**PbTiO3 (P4mm): biaxial strain in the (110) plane for a specified volume per atom**

At which biaxial strain in the (110) plane does PbTiO3 (P4mm) have a volume per atom of 13.10 Å³, within 0.04 Å³? This is determined with PBEsol calculations in Quantum ESPRESSO 7.5. Calculations can be set up at -2, -1, 0, +1 and +2 % and at no other settings.

Starting at 0 % gives 12.70 Å³.

Stretching a crystal usually gives it more volume. As the value is too low, +2 % is the next setting to try. It gives 13.08 Å³. With this result inside the tolerance, the search ends. It took two runs.